## Search over the pressure for a target volume per atom of MoSi2 (I4/mmm)

For MoSi2 (I4/mmm), the pressure giving a volume per atom of 13.432 Å³ (within 0.040 Å³) is determined by a series of LAK runs in VASP. Calculations are available for 0, 3, 6 and 12 GPa only.

The search is started at 0 GPa, which gives 13.547 Å³.

The result is too high, and pressure lowers the volume per atom. The next setting is therefore 3 GPa, for which 13.364 Å³ is obtained. Neither 0 GPa nor 3 GPa, adjacent among the available settings, gives a result within the tolerance, although the target of 13.432 Å³ lies between them. The closest result, 13.364 Å³, is obtained for 3 GPa. The target would be reached at about 1.9 GPa on a linear estimate.